The aim of this search is to find the biaxial strain in the (001) plane at which the density of ZrTiSi3Ge (C2) reaches 5.231 g/cm³, within 0.010 g/cm³. Each setting is checked by a calculation with PBE in the unnamed plane-wave code. Runs are possible only at the following settings: -3, -2, -1 and 0 %.

The first run, at −2 %, gives 5.316 g/cm³. It is known that stretching a crystal usually lowers its density. With the value so far too high, the workflow continues on the side this indicates and calculates −1 %, which yields 5.227 g/cm³. This meets the target within the allowed tolerance, and the search ends with two runs in total. The runs, when interpolated, put the setting for exactly 5.231 g/cm³ at roughly −1.04 %.